For W5Mo2N7 (P-6m2), we want a density of 14.59 g/cm³ (within 0.01 g/cm³) and ask which pressure gives it. Calculations with MACE-MPA-0 in MACE were used to find out. The calculations could be done at 0, 2, 4 and 6 GPa only.

The run at 0 GPa comes out at 14.52 g/cm³. Since pressure raises the density and our value was too low, it made sense to try 2 GPa next. That run gave 14.59 g/cm³. This meets the target of 14.59 g/cm³ within the tolerance, which ends the search.